This search finds the biaxial strain in the (001) plane that gives SnSiO4 (Cmmm) an electronic permittivity of 4.185, within 0.007. Each run is a PBE calculation in VASP 6.6.1. Calculations are available only at -1.5, -0.75, 0, +0.75 and +1.5 %.

Starting at 0 %, the value is 4.152. This is too low, and a single run does not show which way to go. A second run at +0.75 % gives 4.190. The value falls within the tolerance, and no further runs are needed. By interpolation, the setting for exactly 4.185 is about +0.651 %.